**Finding a crystal with the wanted transverse speed of sound among crystals of space group Cmmm**

Which of 13 crystals of space group Cmmm has a transverse speed of sound of 2.362 km/s, within 0.060 km/s? We calculate the transverse speed of sound one candidate at a time with PET-OMat-S in UPET.

The table below lists the mean nearest-neighbour distance of each candidate from earlier calculations.

| candidate | mean nearest-neighbour distance (Å) |
|---|---|
| MnFeCo | 2.451 |
| Cu3Ru | 2.478 |
| TiW2MoSi8 | 2.624 |
| AlInCo4B4 | 2.027 |
| ZrTaCo4Si4 | 2.351 |
| GdCo2Ni3 | 2.488 |
| NbFeO4 | 2.013 |
| CoCu3 | 2.486 |
| ZrHf2VO8 | 2.027 |
| Al6CuPt3Rh2 | 2.638 |
| Nb3MoO8 | 2.051 |
| Ce2GaSb4As | 3.139 |
| ZrHfNb2N4 | 2.237 |

The choice of candidates follows earlier results for crystals of space group Cmmm, in which those with a larger mean nearest-neighbour distance mostly show a lower transverse speed of sound.

Our first calculation, for Nb3MoO8, yields 3.740 km/s. This is too high, so we move to a crystal with a larger mean nearest-neighbour distance: TiW2MoSi8, with 2.624 Å. It gives 4.434 km/s. For TiW2MoSi8, the value goes the wrong way, which shows that the mean nearest-neighbour distance is not all that counts. We need a lower result, so we take Ce2GaSb4As, with a larger mean nearest-neighbour distance of 3.139 Å. The calculation gives 1.541 km/s. The value falls short, and Al6CuPt3Rh2 (mean nearest-neighbour distance 2.638 Å, which is smaller) comes next, giving 2.369 km/s. The search therefore ends with this crystal as the one we are looking for.